### Selection among crystals that contain germanium by mean nearest-neighbour distance

The aim is to find, among 12 crystals that contain germanium, a crystal whose mean nearest-neighbour distance equals 2.500 Å to within 0.030 Å. Candidates are evaluated successively by WC calculations with SIESTA 5.4.2. The table below lists the previously known mean atomic mass of each candidate.

| candidate | mean atomic mass (u) |
|---|---|
| SiGeSn2 (Pm) | 84.5 |
| CoNiGe4 (R-3m) | 68.0 |
| Si3Ge (Pmma) | 39.2 |
| GeC2O6 (C222) | 21.4 |
| CoGe2 (I4/mcm) | 68.1 |
| GeSn (zinc blende) | 95.7 |
| Ge3N4 (Fd-3m) | 39.1 |
| Co3Ge2SeS (R3m) | 61.9 |
| Cd2GeSnAs4 (I-4) | 89.5 |
| TiNbGe2 (Pmm2) | 71.5 |
| Zr2TiGeO8 (I-4) | 35.9 |
| Ti3AlGe (Pm-3m) | 48.6 |

Among crystals that contain germanium, previous calculations indicate that a higher mean atomic mass generally accompanies a larger mean nearest-neighbour distance, and the selection is made accordingly.

The initial candidate, GeC2O6, returns a mean nearest-neighbour distance of 1.436 Å.

The value lies below the target. The next candidate, Cd2GeSnAs4, has a higher mean atomic mass of 89.5 u and gives 2.538 Å.

From a straight line through the last two results, a mean atomic mass of about 87.2 u is expected to meet the target. The remaining candidate nearest to this is SiGeSn2, at 84.5 u, giving 2.545 Å.

For SiGeSn2, the value departed from the target against expectation, so the mean atomic mass alone does not determine the outcome. The search proceeds nonetheless. With the result too high, CoGe2 is selected for its lower mean atomic mass (68.1 u). Its calculated value is 2.497 Å.

The target is reached by CoGe2, which gives 2.497 Å, after four runs in total.